## Matching a set mean nearest-neighbour distance across crystals of three elements

This entry searches 10 crystals of three elements for a mean nearest-neighbour distance of 1.97 Å. A deviation of 0.03 Å is accepted. Each candidate is calculated in turn with r2SCAN in the unnamed plane-wave code.

The following table lists each candidate with its mean atomic mass.

| candidate | structure | mean atomic mass (u) |
|---|---|---|
| AlIrO4 | I4_1md | 47.20 |
| GaAlN2 | Pmn2_1 | 31.18 |
| Ta2CuRu | Cmmm | 131.63 |
| AlIn3P4 | P3m1 | 61.92 |
| InCuAg2 | P-6m2 | 98.53 |
| ZnCdO2 | P-4m2 | 52.45 |
| K2CrO4 | Cmcm | 27.74 |
| Sc4GaN5 | R-3m | 31.96 |
| Co4Si3Ge | R3 | 49.08 |
| WMoB | P3m1 | 96.87 |

Among crystals of three elements, a higher mean atomic mass mostly goes with a larger mean nearest-neighbour distance. This rule comes from earlier results. It is used to pick the next candidate.

1. The first candidate is Sc4GaN5. Its mean nearest-neighbour distance comes out as 2.21 Å.
2. The value is too high. The search moves to a lower mean atomic mass. For K2CrO4, with 27.74 u, the result is 1.95 Å.

With this result the search is complete after two runs. This crystal is the answer.